At which strain along [0001] under uniaxial stress does the volume per atom of ZrTi4Nb3N8 (R3m) reach 9.89 Å³, within 0.01 Å³? This is determined by calculations with LDA in the unnamed plane-wave code. No settings other than 0, +1, +2 and +3 % were considered in the calculations.

The first run, at 0 %, gives 9.86 Å³.

The next run used +2 %, which gave 9.93 Å³. This setting was chosen on the side indicated by physics, since stretching a crystal usually gives it more volume and the preceding value was too low.

A straight line through the last two runs reaches the target at about +0.9 %. The nearest available setting is +1 %, which gives 9.89 Å³.

The deviation from the target is within the tolerance. The search was therefore closed.